For C (P6_3/mmc), find the share of C replaced by Si that gives a lattice parameter a of 3.87 Å, within 0.07 Å. Method PBE, program VASP. The settings are limited to 0, 37.5, 62.5, 87.5 and 100 %.

The first setting, 0 %, gives 2.52 Å. Value too low at the extreme setting of the first run. That leaves settings on one side only. Next: 37.5 %, giving 2.98 Å. Not yet there, so further on to 62.5 %: 3.21 Å. The last step helped but fell short, so 87.5 % is next, giving 3.68 Å. The last two points, joined by a straight line, give about 98 %. Closest available is 100 %, giving 3.86 Å. That meets the target of 3.87 Å within tolerance after five runs. Search complete.